Crystals that contain indium screened by effective electron mass

Target: an effective electron mass of 0.50 mₑ within 0.01 mₑ. Candidates: 13 crystals that contain indium. Calculations: PBEsol, the unnamed code, one at a time. The band gap of each candidate is known from earlier calculations:

```
candidate            band gap (eV)
AlIn5As3P3 (Pm)              0.406
ScAlIn4N6 (P3m1)             0.691
Zn3In3As2PTe3 (Cm)           0.324
Al5InP6 (P31m)               1.748
AlInO3 (P6_3/mmc)            2.285
YSc2InN4 (P2/m)              0.705
Ga2InAsP2 (Cc)               0.839
Sc4Al2GaInN8 (P2/m)          0.799
Al2GaInSbAs3 (P1)            0.353
AlIn4As3P2 (I-4m2)           0.370
GaInO3 (R3c)                 1.702
Al2GaInSb4 (Pmm2)            0.448
Cs2RbInF6 (Fm-3m)            5.460
```

Trend for crystals that contain indium from earlier results: larger band gap, mostly larger effective electron mass. The candidates are chosen accordingly.

For Ga2InAsP2, the first candidate, the effective electron mass is 0.06 mₑ.

Too low. Next candidate, larger in band gap: Cs2RbInF6 (5.460 eV), with 0.50 mₑ.

The target is 0.50 mₑ, and this crystal meets it. Total: two runs.